This section searches for the pressure that gives ZnS (wurtzite) a lattice parameter c of 6.24 Å, with a tolerance of 0.01 Å. All runs use PBE, as implemented in Quantum ESPRESSO 7.5. Calculations are available only at 0, 2.5, 5 and 7.5 GPa.

The search begins at 0 GPa, with a result of 6.30 Å. The value so far is too high. Since pressure usually shortens the lattice parameters, the next setting is 2.5 GPa, which gives 6.24 Å. This run is within the tolerance, and the search concludes after two runs.